Al2Ga2In3As7 (R3m): biaxial strain in the (0001) plane required for a target volume per atom

Aim: find the biaxial strain in the (0001) plane at which Al2Ga2In3As7 (R3m) has a volume per atom of 24.728 Å³, within 0.040 Å³. Calculations with PBEsol in VASP. Available settings for the runs: -1, -0.5, 0, +0.5 and +1 %. No other values can be run.

Starting at +1 %, the result is 25.434 Å³. The value is too high. Stretching a crystal usually gives it more volume, so the search moves to 0 %, which gives 25.067 Å³. From a linear estimate through the last two points, the target lies at about -0.92 %. The nearest setting available is -1 %, which gives 24.704 Å³. That meets the target 24.728 Å³ within tolerance. Search stopped after three runs.